### Searching among crystals that contain oxygen for a target minimum direct gap

Which of 9 crystals that contain oxygen has a minimum direct gap of 5.93 eV, within 0.09 eV? To find out, the minimum direct gap was calculated for one candidate after another with HSE06 in Quantum ESPRESSO. Before these calculations, the structures were relaxed using a different method, PBE. The following table lists the known mean atomic mass of each candidate.

| candidate | mean atomic mass (u) |
|---|---|
| ScAlO3 (R32) | 24.0 |
| SrHfO3 (cubic perovskite) | 62.8 |
| SrTiO3 (Amm2) | 36.7 |
| LuYO3 (P3m1) | 62.4 |
| KClO4 (F-43m) | 23.1 |
| TiSi2O6 (C222) | 22.2 |
| BaO (P4/nmm) | 76.7 |
| LaYO3 (P3m1) | 55.2 |
| Sr2ScTaO6 (Pmm2) | 49.7 |

For crystals that contain oxygen, earlier results suggest that a higher mean atomic mass usually goes with a smaller minimum direct gap. This trend helped to decide which candidate to try next.

The calculation for SrHfO3, the first candidate, gives 5.07 eV. Since the result is too low, I moved to Sr2ScTaO6, whose mean atomic mass is lower at 49.7 u, and this gives 3.03 eV. The rule of thumb does not work for Sr2ScTaO6, whose result moved away from the target. The mean atomic mass is evidently not the whole story, and the search goes on. Since the result is too low, I moved to TiSi2O6, whose mean atomic mass is lower at 22.2 u, and this gives 5.96 eV. This lies close enough to the target of 5.93 eV, so the search ended with this crystal after three runs.